### The mean nearest-neighbour distance of CdZnS2 (P-4m2) as a function of share of S replaced by Se

The question here: at what share of S replaced by Se does the mean nearest-neighbour distance of CdZnS2 (P-4m2) reach 2.429 Å, within 0.006 Å? We answer it with PET-OMat-S+D3(BJ) calculations in UPET. Only the settings 0, 25, 50, 75 and 100 % can actually be computed here.

Our first calculation is at 100 %, and it gives 2.512 Å. We started at the edge of the range and landed too high. From here the search can only go one way, so we try 50 %. This gives 2.427 Å. This lands close enough to 2.429 Å, and we stop. Interpolated between the runs, the setting for exactly 2.429 Å comes out near 51.2 %.